Among 14 oxygen interstitials in crystals that contain oxygen, one with a defect formation energy of -2.953 eV ± 0.100 eV is to be found. SevenNet-0+D3(BJ) calculations in SevenNet are made for one candidate at a time. From earlier calculations, the following values of maximum shift of a host atom are available for the candidates:

\begin{tabular}{lrrr}
\hline
candidate & crystal structure & defect & max. shift of a host atom (Å) \\
\hline
BaSrHf2O6 & Cmmm & O interstitial, cell of 31 atoms & 0.53 \\
ZnCdO2 & R3m & O interstitial, cell of 29 atoms & 0.87 \\
GeO2 & P3\_221 & O interstitial, cell of 28 atoms & 0.61 \\
MgZn2Sn3O6 & Pm & O interstitial, cell of 25 atoms & 1.73 \\
LaScNb2O8 & I-4 & O interstitial, cell of 25 atoms & 0.31 \\
YAuO2 & P6\_3/mmc & O interstitial, cell of 33 atoms & 0.47 \\
La2Si3O9 & P6\_3/m & O interstitial, cell of 29 atoms & 1.04 \\
Hf3SnO8 & P-43m & O interstitial, cell of 25 atoms & 1.10 \\
LiBO2 & I-42d & O interstitial, cell of 33 atoms & 0.69 \\
SnSiO4 & Cmmm & O interstitial, cell of 25 atoms & 0.72 \\
AlGa2InO6 & R3 & O interstitial, cell of 41 atoms & 0.63 \\
ZrHfGe2O8 & I-4 & O interstitial, cell of 25 atoms & 0.60 \\
SiGeSn2O8 & Cmm2 & O interstitial, cell of 25 atoms & 0.52 \\
Cd2SnO4 & Pbam & O interstitial, cell of 29 atoms & 0.84 \\
\hline
\end{tabular}

Previous calculations on oxygen interstitials in crystals that contain oxygen mostly show a lower defect formation energy for those with a larger maximum shift of a host atom. The search was guided accordingly.

A first calculation for the O interstitial in YAuO2 yields -0.128 eV. Since the value is too high, a larger maximum shift of a host atom is looked for. The O interstitial in La2Si3O9 (1.04 Å) is chosen and gives 1.415 eV. The result for the O interstitial in La2Si3O9 moved away from the target, against the rule of thumb, so the maximum shift of a host atom is not all that counts. The search is continued. Since the value is too high, a larger maximum shift of a host atom is looked for. The O interstitial in MgZn2Sn3O6 (1.73 Å) is chosen and gives -2.927 eV. The target of -2.953 eV is met within the tolerance, so this crystal is the one that was looked for.